The question here is at which biaxial strain in the (001) plane the density of TiCo3Ir3Mo (P-4m2) reaches 14.630 g/cm³, within 0.020 g/cm³. We answer it with calculations using PBEsol in VASP. Calculations are available only at the following settings: -1, 0, +1 and +2 %.

Starting at +1 %, we obtain 14.466 g/cm³. We know that stretching a crystal usually lowers its density. With the value too low, the next run uses -1 % and gives 14.785 g/cm³. A linear estimate from the last two runs puts the target near 0.0 %. We use the closest available setting, 0 %, and get 14.623 g/cm³. The result lies within the tolerance, and no further runs are needed.